Using Quantum ESPRESSO at the PBEsol level, we search for the strain along [0001] under uniaxial stress at which the band gap of GaBSbP (P3m1) equals 0.553 eV within 0.010 eV. Calculations could be carried out only at -4.5, -3, -1.5 and 0 %.

A first calculation is made at 0 %, giving 0.575 eV.

A result that is too high at the outermost setting leaves only one direction open. The subsequent run therefore used -1.5 %, for which the value was 0.547 eV.

This falls within the tolerance, and the search is accordingly concluded.

From the interpolated results, exactly 0.553 eV corresponds to a setting of about -1.18 %.